Which biaxial strain in the (0001) plane brings the density of GaSe (R3m) to 5.089 g/cm³, within 0.020 g/cm³? Calculations with SevenNet-0+D3(BJ), carried out in SevenNet, settle this. Calculations can be run only at the settings -2, -1, 0, +1 and +2 %.

The first run, at 0 %, gives 4.978 g/cm³. The current value is too low. Since stretching a crystal usually lowers its density, the setting should move accordingly. The next run uses -1 %. Its value is 5.056 g/cm³. The last step went the right way but not far enough. The next run, further on at -2 %, gives 5.138 g/cm³. No available setting meets the target of 5.089 g/cm³. The two neighbouring settings -2 % and -1 % give results on either side of it. Both miss the tolerance. The nearest result is that of -1 %, which gives 5.056 g/cm³. Linear interpolation places the target at about -1.4 %.

The runs discussed so far are summarised in the table below, in the sequence in which they were performed.

| strain (%) | density (g/cm³) |
|---|---|
| 0 | 4.978 |
| -1 | 5.056 |
| -2 | 5.138 |